**Tuning the minimum direct gap of GaAs (zinc blende) by thickness of a film with (110) faces**

Task: find the thickness of a film with (110) faces at which the minimum direct gap of GaAs (zinc blende) reaches 1.677 eV, within 0.010 eV. Calculations with GLLB-SC in GPAW answer this. Geometries were taken from PBE relaxations done before these calculations. Runs are possible only at 6.1, 10.2, 14.2 and 18.3 Å.

A first calculation at 10.2 Å returns 1.639 eV. The value falls short of the target. To find the direction, a second run is made at 14.2 Å. Result: 1.365 eV. The step made things worse. So the next run goes the opposite way, to 6.1 Å, and returns 1.672 eV. That is within the tolerance of the target, so the search ends.